This entry searches for the share of Ag replaced by Mg at which Ag3Sb (Pmm2) has a lattice parameter b of 4.6750 Å, within 0.0010 Å. All runs use PBEsol in VASP. Runs are available only at 0, 4.17, 8.33 and 16.67 %.

The search starts at 0 %. The result is 4.6853 Å. The first run used the setting at the end of the range, and its value was too high. Only settings on one side remain. The next run uses 4.17 % and gives 4.6809 Å. A straight line through the last two runs reaches the target at about 9.8 %. The nearest setting available is 8.33 %. It gives 4.6756 Å. This meets the target of 4.6750 Å. No further runs.